Here we go through 11 crystals that contain molybdenum, calculating the shear modulus of one at a time with SevenNet-l3i5 in SevenNet, until one reaches 99.7 GPa within 3.0 GPa.

Earlier calculations give the mean nearest-neighbour distance for every candidate, as listed here.

| candidate | structure | mean nearest-neighbour distance (Å) |
|---|---|---|
| VMo2N3 | R32 | 2.14 |
| KAgMo2C2 | P-6m2 | 2.34 |
| VMoC | P3m1 | 2.06 |
| Ti2Co2MoSi3 | Cmcm | 2.35 |
| Cr2WMoN4 | P3m1 | 2.09 |
| NbVMo | I4mm | 2.69 |
| LaMoSb3 | Pbcm | 2.95 |
| TaWMo2P4 | Pmm2 | 2.45 |
| W2MoO9 | Cmmm | 1.93 |
| TiCo4Mo | F-43m | 2.48 |
| TiAl2Mo3C2 | P3m1 | 2.28 |

In earlier results for crystals that contain molybdenum, a larger mean nearest-neighbour distance usually came with a lower shear modulus. The search makes use of this.

For TaWMo2P4, the first candidate, the shear modulus is 94.9 GPa. Since the value is too low, we move to Ti2Co2MoSi3, which has a smaller mean nearest-neighbour distance (2.35 Å). The result is 73.5 GPa. The rule of thumb fails for Ti2Co2MoSi3, whose result lies further from the target. So the mean nearest-neighbour distance is only part of the story, and we go on. Since the value is too low, we move to Cr2WMoN4, which has a smaller mean nearest-neighbour distance (2.09 Å). The result is 94.7 GPa. A linear estimate from the last two results places the target near a mean nearest-neighbour distance of 2.03 Å. The closest remaining candidate is VMoC, with 2.06 Å. It gives 72.3 GPa. This goes against the rule of thumb, since VMoC moved away from the target. The mean nearest-neighbour distance is clearly not the only factor, and the search goes on. Since the value is too low, we move to W2MoO9, which has a smaller mean nearest-neighbour distance (1.93 Å). The result is 98.0 GPa. This is the crystal we were after, which ends the search after five runs.